## Searching crystals of two elements for a chosen Debye temperature

A Debye temperature of 351 K, within 10 K, is wanted from one of 11 crystals of two elements. Calculations with MEAM in LAMMPS 22 Jul 2025 test the candidates one after another. The table gives the known mean atomic mass of each candidate.

| candidate | mean atomic mass (u) |
|---|---|
| AlPt (R-3m) | 111.0 |
| Al3Co (Cu3Au type) | 35.0 |
| Ni3Cu4 (C2/m) | 61.5 |
| AlN (wurtzite) | 20.5 |
| Cu5Pt (Cmmm) | 85.5 |
| NiPd3 (Cu3Au type) | 94.5 |
| CoCu2 (fluorite) | 62.0 |
| FeCo (CsCl type) | 57.4 |
| MnCo3 (Pmmm) | 57.9 |
| Ni3Pt5 (Cmm2) | 143.9 |
| Co2Ni (CdI2 type) | 58.9 |

Earlier results on crystals of two elements show mean atomic mass and Debye temperature moving in opposite directions in most cases. So a higher mean atomic mass points to a lower Debye temperature.

First comes Ni3Cu4, with a result of 407 K.

That is too high. So we take a crystal with a higher mean atomic mass: Cu5Pt, at 85.5 u. It gives 295 K.

Assuming a straight line through the last two results, the target lies at a mean atomic mass of about 73.5 u. We pick CoCu2, whose mean atomic mass of 62.0 u is closest, and get 357 K.

This is the crystal we looked for.